This memo reports a search among 14 crystals that contain selenium for one with a band gap of 1.06 eV, to within 0.04 eV. Candidates are calculated one after another with MS2 using VASP. Relaxation of the crystal structures had been carried out with r2SCAN+rVV10 beforehand.

Already available for all candidates is the mean atomic mass, shown below.

```
candidate    structure  mean atomic mass (u)
Ge2SnSb2Se6        R3m                 89.21
Pb4Se3S           Pmm2                137.22
Pb4Se3S         P4/mmm                137.22
GeSnSeS         P2_1/m                 75.59
Ge4TeSe2S           Pm                 76.02
Pb4TeSe2S           Pm                143.30
Sn4TeSe2S           Pm                 99.06
NbW2MoSe8         Pmm2                 99.03
PtSeS             P3m1                102.04
SnSeS               Pm                 76.58
TiNbW2Se8         Pmm2                 95.02
Se2C              Pa-3                 56.65
HfNbW2Se8         Pmm2                105.90
SnSe              Pnma                 98.84
```

Among crystals that contain selenium, a higher mean atomic mass has mostly gone with a smaller band gap in earlier results, and the search uses this as a guide. SnSe was calculated first and gives 0.70 eV. With the result too low, the search moves to SnSeS, whose mean atomic mass is 76.58 u, a lower value. It yields 1.06 eV. That matches the target of 1.06 eV, and the search ends after two runs.